The question is which of 9 crystals with the fluorite structure has a lattice parameter a of 4.2045 Å, within 0.0600 Å. The lattice parameter a is calculated with MACE-MPA-0 in MACE 0.3.16, one candidate at a time.

The mean atomic mass of each candidate is already known and is listed in the following table.

| candidate | mean atomic mass (u) |
|---|---|
| VH2 | 18 |
| NiW2 | 142 |
| LaH2 | 47 |
| SrF2 | 42 |
| ScH2 | 16 |
| HfSi2 | 78 |
| YH2 | 30 |
| TiSi2 | 35 |
| HfS2 | 81 |

Earlier results for crystals with the fluorite structure show that those with a higher mean atomic mass mostly have a larger lattice parameter a, and this trend guided the choice.

A calculation for HfSi2, the first candidate, yields 6.2407 Å. Too high a value calls for a lower mean atomic mass, so VH2, with 18 u, follows and gives 4.2122 Å. This crystal is therefore the one that was sought, and the search ended there.